## A screen of crystals of space group I4/mmm that contain hydrogen by elastic constant C13

Among 8 crystals of space group I4/mmm that contain hydrogen, we seek one whose elastic constant C13 is 29 GPa within 4 GPa, calculating candidates one by one with PET-OMAD-S in UPET.

Values of the volume per atom, known from earlier calculations, are given for each candidate in the table below.

```
candidate  volume per atom (Å³)
TiH2                       6.95
Sr2HgH6                   12.36
Hf3TiH8                    8.13
HfH2                       8.48
ZrH2                       8.93
Ca2ZnH6                    9.62
Ca2HgH6                   10.82
Ba2HgH6                   14.31
```

Earlier results for crystals of space group I4/mmm that contain hydrogen show that those with a larger volume per atom mostly have a lower elastic constant C13, and this guides the choice of candidates. First, HfH2 is calculated, giving an elastic constant C13 of 134 GPa. The next candidate, Ba2HgH6, has a larger volume per atom of 14.31 Å³, chosen because the last result was too high. Its result is 25 GPa. This is the crystal that matches 29 GPa, found after two runs.